**Which of the crystals of two elements has the wanted minimum optical phonon frequency?**

We want to find, among 10 crystals of two elements, a crystal with a minimum optical phonon frequency of 470.57 cm⁻¹, allowing 6.00 cm⁻¹ either way. The minimum optical phonon frequency is calculated one candidate after another with PBE in Quantum ESPRESSO 7.5. We start from what earlier calculations have already established, namely the volume per atom of each candidate, given in the table that follows.

```
candidate             volume per atom (Å³)
VB2 (P6/mmm)                          7.83
TiGa (P4/mmm)                        15.73
MgPb (P4/mmm)                        26.47
MgH2 (Pbcn)                          10.07
Hf2Pd (I4/mmm)                       19.61
MgF2 (fluorite)                      10.41
Ba2Si (antifluorite)                 42.41
Rh2S3 (R-3c)                         16.55
HgS (P6_3mc)                         27.01
BaBr2 (fluorite)                     39.17
```

For crystals of two elements, earlier results indicate that volume per atom and minimum optical phonon frequency mostly run against each other. A larger volume per atom tends to mean a smaller value of minimum optical phonon frequency, and we let this steer the search.

The search opens with MgPb, whose minimum optical phonon frequency is 136.23 cm⁻¹. That falls short, so we pick a candidate with a smaller volume per atom, namely VB2 (7.83 Å³), which yields 469.80 cm⁻¹. This crystal is therefore the one we were looking for.